A search among crystals that contain indium for a given minimum direct gap

This page tracks a search through 11 crystals that contain indium for a minimum direct gap of 2.3 eV within 0.1 eV, with each candidate calculated separately in VASP 6.6.1 at the LAK level. These calculations start from structures that had already been relaxed with PBEsol. Each candidate's mean atomic mass is known in advance, as shown in the following table.

```
candidate    structure  mean atomic mass (u)
AlIn2SbP2         Imm2                 73.39
AlGa2In2P5          Cm                 55.09
GaIn3N4             Pm                 58.78
InAgGe2O6          R-3                 46.39
InTl2I3           Cmmm                150.71
YAl4InN6          P3m1                 32.97
GaIn4Sb2P3          Cm                 86.54
YSc2InN4            P1                 43.71
ScInO3            C2/m                 41.55
Sc3InN4           C2/m                 38.21
Ga2In3Sb4As       Imm2                104.59
```

For crystals that contain indium, earlier results suggest that the mean atomic mass and the minimum direct gap mostly move in opposite directions, so those with a higher mean atomic mass tend to have a smaller minimum direct gap. This guides the choice.

For InTl2I3, the first candidate, the calculation yields 1.9 eV. Because the result is too low, we choose Ga2In3Sb4As next, whose mean atomic mass of 104.59 u is lower. Its value is 0.2 eV. The value for Ga2In3Sb4As moved against the expected direction, so the mean atomic mass is not all that counts here. We proceed with the remaining candidates. Because the result is too low, we choose YAl4InN6 next, whose mean atomic mass of 32.97 u is lower. Its value is 2.3 eV. That matches the target of 2.3 eV closely enough, and this crystal is the one the search was after.